### Control of the density of Na (hcp) through the share of Na replaced by Li

At what share of Na replaced by Li does the density of Na (hcp) come to 0.69 g/cm³, within 0.02 g/cm³? Calculations with PET-OMAD-S in UPET provide the answer. I could run the calculations only at the following settings: 0, 33.3, 83.3 and 100 %.

My first calculation was made at 100 % and gave 0.57 g/cm³. At the extreme setting used first, the result came out too low. This left settings on one side only, and the following run, at 83.3 %, gave 0.70 g/cm³. Since this value lies within the tolerance, no further runs were needed, and the search took two runs in total.